**Finding the biaxial strain in the (0001) plane that gives Au5Sb (R32) a set density**

Task: find the biaxial strain in the (0001) plane at which the density of Au5Sb (R32) reaches 16.035 g/cm³ within 0.010 g/cm³, using PET-OMat-S calculations in UPET. Runs are possible only at -1.6, -0.8, 0, +0.8 and +1.6 %.

At 0 %: 15.975 g/cm³.
The current value is too low. As stretching a crystal usually lowers its density, −1.6 % is the setting to try next. It gives 16.119 g/cm³.
Drawing a straight line through the last two results gives roughly −0.67 %. The closest setting, −0.8 %, yields 16.031 g/cm³.
This lies within the tolerance. Done after three runs.